## Selecting among crystals of three elements by minimum direct gap

To find which of 10 crystals of three elements reaches a minimum direct gap of 2.4 eV within 0.1 eV, the candidates are calculated one after another with Quantum ESPRESSO at the PBE+D2 level. Structural relaxation preceded the calculations and was performed with PBE+D3(BJ). For all candidates the mean atomic mass is available in advance, as the following table shows.

| candidate | mean atomic mass (u) |
|---|---|
| In2SeS (P2_1/m) | 85 |
| ZrNCl (R-3m) | 47 |
| AlB3N4 (P-6m2) | 14 |
| SbSBr (Pnma) | 78 |
| Ge2CO2 (I-4m2) | 38 |
| In4Se3S (P3m1) | 91 |
| SiAsCl (Ima2) | 46 |
| ZrIN (Pmmn) | 77 |
| MgIn2Se4 (spinel) | 81 |
| Ga3InS4 (P3m1) | 57 |

Earlier results for crystals of three elements point to a common trend: where the mean atomic mass is higher, the minimum direct gap is mostly smaller. This relation guided the choice of candidates.

Calculated first, In2SeS has a minimum direct gap of 1.2 eV. Because the last value is too low, Ge2CO2 is chosen next for its lower mean atomic mass of 38 u, yielding 1.5 eV. The value lies below the target, which points to a candidate whose mean atomic mass is lower. For AlB3N4, with 14 u, the result is 2.4 eV. This value matches the target of 2.4 eV within the tolerance, so this crystal is the one sought.